We want to find the share of Ni replaced by Rh at which the mean nearest-neighbour distance of AlNi2Cu (Pmm2) reaches 2.496 Å, within 0.005 Å. To answer this, we run calculations with PET-OMat-S in UPET 0.3.1. Our runs are limited to the settings 0, 25, 50, 75 and 100 %.

The first run, at 75 %, gives 2.575 Å. We are above the target but cannot yet tell which way to go, so we run at 50 % as well. This gives 2.544 Å. From a linear estimate based on the last two runs, we expect the target near 11 %. We run at 0 %, the closest available setting, and obtain 2.494 Å. The result falls within the tolerance, so no further run is needed.

To keep track of the steps, the table below sets out every run in the order in which it happens.

| share replaced (%) | mean nearest-neighbour distance (Å) |
|---|---|
| 75 | 2.575 |
| 50 | 2.544 |
| 0 | 2.494 |